Goal: find the share of Ta replaced by Bi at which the lattice parameter c of Ta2O5 (Cmmm) reaches 3.8962 Å, within 0.0020 Å. Calculations with SG4 in VASP 6.6.1. The available settings are 0, 8.33, 12.5 and 25 %, and no others can be run.

First run at 8.33 % gives 3.8752 Å. Result too low, direction unknown. At 0 %: 3.8645 Å. The last two runs put the target at about 24.7 % on a straight line. The closest setting, 25 %, gives 3.8971 Å. The target is met within tolerance after three runs. No further runs.